You want to know which of 8 crystals of space group I4_1/amd that contain carbon comes to a density of 5.86 g/cm³, give or take 0.20 g/cm³. I work through them one at a time with r2SCAN in the unnamed code.

The mean atomic mass is known for all candidates, as listed below.

```
candidate  mean atomic mass (u)
ZrTiC2                     40.8
TiNbC2                     41.2
TiTaC2                     63.2
HfTiC2                     62.6
Sc2C                       34.0
ZrHfC2                     73.4
ZrTaC2                     74.0
HfNbC2                     73.9
```

Earlier results for crystals of space group I4_1/amd that contain carbon show that those with a higher mean atomic mass mostly have a higher density, and I use that to guide the choice.

TiTaC2 goes first, at 9.86 g/cm³.

Too high, so I move to a lower mean atomic mass. TiNbC2 has 41.2 u and comes out at 6.39 g/cm³.

The linear estimate from the last two results points to a mean atomic mass of about 37.8 u. ZrTiC2 is nearest among those left, with 40.8 u, and comes out at 5.80 g/cm³.

This meets the target 5.86 g/cm³ within the tolerance, and the search ends with this crystal.